The target is a bulk modulus of 78.72 GPa ± 6.00 GPa. Among 14 crystals that contain arsenic, candidates are calculated one by one using MACE-MPA-0 (MACE 0.3.16). Previously calculated mean nearest-neighbour distances for all candidates are as follows.

| candidate | mean nearest-neighbour distance (Å) |
|---|---|
| Al2Ga3Bi2As3 (R3m) | 2.551 |
| Cd2GeSnAsP3 (Pc) | 2.465 |
| In5As4N (R3m) | 2.522 |
| Al2Ga2InAs2P3 (Cm) | 2.419 |
| Mo2AsP (Pmm2) | 2.458 |
| In2AsO5 (P-1) | 1.895 |
| Al4GaAs3P2 (I-4m2) | 2.431 |
| Al2In6Sb5As3 (C2) | 2.649 |
| CsMg4As2P (P4/mmm) | 2.805 |
| In2AsP (R-3m) | 2.791 |
| TaNbAsP (Pmm2) | 2.547 |
| AlIn2As3 (Pm) | 2.561 |
| Al3Sb2As (Cmcm) | 2.713 |
| InAs (zinc blende) | 2.683 |

Among crystals that contain arsenic, previous calculations indicate that those with a larger mean nearest-neighbour distance mostly have a lower bulk modulus, which is used to select the next candidate.

Starting with Al2In6Sb5As3, the bulk modulus is 45.45 GPa. The last value lies below the target. Moving to a smaller mean nearest-neighbour distance, In5As4N (2.522 Å) is calculated, and 59.24 GPa is obtained. From a linear fit to the last two results, the target corresponds to a mean nearest-neighbour distance near 2.343 Å. Al2Ga2InAs2P3, at 2.419 Å, is calculated next: 79.46 GPa. This is the crystal that was sought, and the search ends.